Goal: a strain normal to the plane of -0.5 % for BaSe (rock salt), within 0.1 %, by choice of biaxial strain in the (001) plane. The runs are done with SCAN in GPAW 26.7.0. Only the settings -2, -1, +1 and +2 % are available for runs.

At +1 %, the first calculation yields -0.3 %. It is known that a crystal that is stretched in a plane usually gets thinner across it. The value so far is too high, so the next run uses +2 %, with a result of -0.6 %. This meets the target of -0.5 % within the tolerance, and the search stops.